### A crystal with the target density of states near the Fermi level among films with (010) faces that contain cobalt

The question is which of 10 films with (010) faces that contain cobalt reaches a density of states near the Fermi level of 0.818 states/eV per atom within 0.030 states/eV per atom. Each candidate gets its own PBEsol calculation in VASP.

The mean nearest-neighbour distance of each candidate is known from earlier calculations:

| candidate | crystal structure | film | mean nearest-neighbour distance (Å) |
|---|---|---|---|
| Co4Rh(010) | Immm | 7.0 Å | 2.3929 |
| CoB4(010) | Pnnm | 8.0 Å | 1.7523 |
| Fe2Co3W(010) | – | 12 Å, W at the surface | 2.4064 |
| TiAl2CoNi2(010) | Amm2 | 8.1 Å | 2.3512 |
| Co3Te4S2(010) | – | 9 Å, S at the surface | 2.3655 |
| Fe5Co(010) | Cmmm | 12.0 Å | 2.4064 |
| CoNiSi2(010) | Pmc2_1 | 17.3 Å | 2.2420 |
| Fe2Co3Mo(010) | – | 12 Å, Mo at the surface | 2.4047 |
| CoNi2Si3(010) | – | 10 Å, Co at the surface | 2.2930 |
| CoCuSiGe(010) | Pmc2_1 | 17.2 Å | 2.3067 |

In earlier results for films with (010) faces that contain cobalt, the mean nearest-neighbour distance and the density of states near the Fermi level mostly rise together, with a larger mean nearest-neighbour distance usually meaning a higher density of states near the Fermi level. This guides my choice.

My first calculation is for CoNiSi2(010). The result is 0.424 states/eV per atom. That is too low, so I take a crystal with a larger mean nearest-neighbour distance: Fe2Co3W(010), with 2.4064 Å. It gives 1.214 states/eV per atom. The last two results define a straight line that reaches the target at a mean nearest-neighbour distance of about 2.3240 Å. Of the candidates not yet calculated, CoCuSiGe(010) (2.3067 Å) is closest, and its result is 0.475 states/eV per atom. Going by a straight line through the last two results, the target lies near a mean nearest-neighbour distance of 2.3530 Å. The closest remaining candidate is TiAl2CoNi2(010), at 2.3512 Å, which gives 0.772 states/eV per atom. Drawing a straight line through the two most recent results, the target corresponds to a mean nearest-neighbour distance of roughly 2.3581 Å. Of the candidates left, Co3Te4S2(010) (2.3655 Å) is nearest, and its result is 0.825 states/eV per atom. This is the crystal I was looking for.